**Which biaxial strain in the (010) plane gives YNbO4 (P2/c) the in-plane stress we want?**

Calculations with PBEsol, run in VASP, are used here to find the biaxial strain in the (010) plane that brings the in-plane stress of YNbO4 (P2/c) to -7.1 GPa within 0.7 GPa. The search is confined to -2, -1, +1 and +2 %, as these are the only settings at which runs can be made.

The first run, at +2 %, gives 6.1 GPa. It is well established that more stretching needs more tensile stress. Given that the current value is too high, +1 % is the natural next choice, and it yields 3.2 GPa. The last two points, joined by a straight line, suggest about -2.6 %. Taking the nearest setting, -2 %, the result is -7.2 GPa. That is within the tolerance, so the search ends after three runs.